Setting the share of La replaced by Y to reach a target maximum zone-centre vibration frequency in La3NbO7 (Cmcm)

Using SevenNet-0+D3(BJ) in SevenNet, we searched for the share of La replaced by Y at which La3NbO7 (Cmcm) has a maximum zone-centre vibration frequency of 788.10 cm⁻¹, within 3.00 cm⁻¹. Only 33.3, 66.7, 83.3 and 100 % are available as settings for the runs.

A first calculation at 33.3 % yields 781.95 cm⁻¹. Since the first run used an extreme setting and came out too low, the search could only continue in one direction. 83.3 % was next and gave 825.76 cm⁻¹. The target lies between the results at 33.3 % and 83.3 %. The next run is at 66.7 %, between the two. It gives 798.67 cm⁻¹. Neither 33.3 % nor 66.7 % gives a result within the tolerance, although the two settings are neighbours and the target of 788.10 cm⁻¹ lies between their results. The best result is 781.95 cm⁻¹, for 33.3 %. A straight line through both results reaches the target at roughly 46 %.